Task: determine the biaxial strain in the (0001) plane for which the density of Ce2ZrO6 (P-3m1) equals 6.702 g/cm³ to within 0.007 g/cm³, using PBE calculations in VASP. The runs are restricted to -0.8, 0, +0.8 and +1.6 %, and no other settings are available.

We start at 0 % and obtain 6.750 g/cm³. So far the result is too high, and stretching a crystal usually lowers its density. This points to +1.6 %, where we obtain 6.656 g/cm³. A linear estimate from the last two runs puts the target near +0.82 %. We take the closest setting, +0.8 %, and obtain 6.704 g/cm³. The result agrees with the target of 6.702 g/cm³ within the tolerance, so no further runs are needed.

The table below lists every run described above, in the order in which it was carried out.

| strain (%) | density (g/cm³) |
|---|---|
| 0 | 6.750 |
| 1.6 | 6.656 |
| 0.8 | 6.704 |